The search looks among 12 crystals that contain arsenic for one with an elastic constant C11 of 98 GPa, within 4 GPa. Each candidate is calculated in turn with PET-OMat-S in UPET.

The following table shows the mean nearest-neighbour distance for each candidate, taken from earlier calculations.

| candidate | structure | mean nearest-neighbour distance (Å) |
|---|---|---|
| BeSiAs2 | I-42d | 2.30 |
| MgRuAs2 | R3m | 2.41 |
| AlGa2InAs2N2 | P3m1 | 2.17 |
| MnRhBiAs | P3m1 | 2.60 |
| Ga2InAsP2 | I-4m2 | 2.45 |
| Mg4As2Te | P-6m2 | 2.60 |
| Al2InBAs4 | P3m1 | 2.37 |
| CeIn2As2 | P-3m1 | 2.88 |
| Ga3In4AsP6 | R3m | 2.48 |
| Cr2BiAsO6 | R3 | 1.99 |
| In7AsP6 | R3m | 2.59 |
| AlGa2As2N | I-4m2 | 2.27 |

Earlier results for crystals that contain arsenic suggest a rule. A larger mean nearest-neighbour distance mostly comes with a lower elastic constant C11. Candidates were chosen with this in mind.

The search begins with BeSiAs2, which gives 129 GPa. This exceeds the target. Ga2InAsP2 is chosen next, since its mean nearest-neighbour distance of 2.45 Å is larger. The result is 121 GPa. A straight line through the two latest results points to a mean nearest-neighbour distance near 2.88 Å. CeIn2As2 has a mean nearest-neighbour distance of 2.88 Å, the closest among those left. The result is 58 GPa. This lies below the target. A smaller mean nearest-neighbour distance is needed. MnRhBiAs has 2.60 Å and gives 97 GPa. This is the crystal that was looked for. No further crystals were checked.